The question is which of 8 crystals that contain lead has a band gap of 2.770 eV, within 0.080 eV. The band gap is calculated for one candidate at a time with LDA+U in Quantum ESPRESSO. The crystal structures had been relaxed with PBEsol before these calculations.

The table below gives the known mean atomic mass of every candidate.

| candidate | mean atomic mass (u) |
|---|---|
| BaSrPb2O6 (Imm2) | 74 |
| CaZrTiPbO6 (Pm) | 48 |
| CaZrTiPbO6 (Amm2) | 48 |
| CaZrTiPbO6 (Aem2) | 48 |
| Sr2HfPbO6 (P4/mmm) | 66 |
| TiSnPb2O6 (P4mm) | 68 |
| PbTiO3 (R3m) | 61 |
| ZrTiPb2O6 (P4/mmm) | 65 |

Among crystals that contain lead, a higher mean atomic mass has mostly been found together with a smaller band gap in earlier results. The choice of the next candidate was guided by this.

1. The search is started with ZrTiPb2O6. Its band gap is found to be 2.013 eV.
2. With the result below the target, PbTiO3 is calculated next, as its mean atomic mass of 61 u is lower. This yields 2.379 eV.
3. Since the value is too low, a lower mean atomic mass is looked for. CaZrTiPbO6 (Amm2) (48 u) is chosen and gives 2.780 eV.

The target of 2.770 eV is met within the tolerance, so this crystal is the one that was looked for.